Which of 8 crystals that contain bismuth has an elastic constant C12 of 21 GPa, to within 1 GPa? To answer this, the elastic constant C12 is calculated with PBE+D3(BJ) in the unnamed plane-wave code for one candidate at a time.

The mean nearest-neighbour distance of each candidate is known from earlier calculations and is listed below.

| candidate | mean nearest-neighbour distance (Å) |
|---|---|
| Bi3SbS6 (R-3m) | 2.734 |
| Cd2BiCl (R3m) | 2.829 |
| NaBiSe2 (R-3m) | 2.956 |
| ScBiTe2Se (R3m) | 2.892 |
| Bi3Te2O (P-3m1) | 2.857 |
| BiSbS3 (R3m) | 2.737 |
| BiSbSe3 (R3m) | 2.865 |
| BiSbTe3 (R3m) | 3.062 |

Earlier results for crystals that contain bismuth show that those with a larger mean nearest-neighbour distance mostly have a lower elastic constant C12, and this guides the choice of candidates.

1. Bi3Te2O is calculated first and gives 57 GPa.
2. The result lies above the target. A candidate with a larger mean nearest-neighbour distance is therefore selected, namely BiSbTe3, at 3.062 Å, and its calculation yields 18 GPa.
3. The result lies below the target. A candidate with a smaller mean nearest-neighbour distance is therefore selected, namely ScBiTe2Se, at 2.892 Å, and its calculation yields 21 GPa.

The result matches the target of 21 GPa, so this crystal is the one sought.